Which of 11 crystals that contain tellurium has a band gap of 0.736 eV, to within 0.030 eV? To answer this, the band gap is calculated for individual candidates in turn, using AM05 in VASP 6.6.1. Values of the formation energy from earlier calculations are available for all candidates and are tabulated below.

| candidate | formation energy (eV/atom) |
|---|---|
| TaNbTe8 (P422) | −0.3108 |
| PbBi2Te4 (I-4m2) | −0.1511 |
| SnBi2Te4 (I-4m2) | −0.1372 |
| ZrSn3Te8 (R-3m) | −0.2558 |
| ZnTe (zinc blende) | −0.4139 |
| Ge3SnTe4 (C2/m) | −0.1261 |
| GaInHgTe4 (I-4) | −0.2804 |
| ZnCd2Te3 (Cmc2_1) | −0.4067 |
| InAuTe2 (P3m1) | −0.1580 |
| SnPb3Te4 (C2/m) | −0.3546 |
| GeBi2Te4 (I-4m2) | −0.0574 |

Within crystals that contain tellurium, earlier results show a smaller band gap for most of those with a higher formation energy. This serves as a guide in choosing among the candidates. The first candidate is InAuTe2, whose band gap comes out as 0.000 eV. The result lies below the target, so ZnTe is taken next because of its lower formation energy of −0.4139 eV/atom. It gives 1.260 eV. Drawing a straight line through the two most recent results gives a formation energy of roughly −0.3075 eV/atom. Among those left, TaNbTe8 (−0.3108 eV/atom) is nearest and yields 0.000 eV. Using a linear estimate from the last two results, the target corresponds to a formation energy of about −0.3710 eV/atom. SnPb3Te4 is closest with −0.3546 eV/atom, and its calculation yields 0.453 eV. The linear estimate based on the last two results corresponds to a formation energy of approximately −0.3820 eV/atom. The next candidate is therefore ZnCd2Te3, with −0.4067 eV/atom, which gives 0.872 eV. The results to date indicate that the sought crystal would have its formation energy in the range −0.4067 eV/atom to −0.3546 eV/atom. This follows from the rule that directed the search. Of the candidates still untried, none falls within this range. The best result obtained was 0.872 eV, for ZnCd2Te3.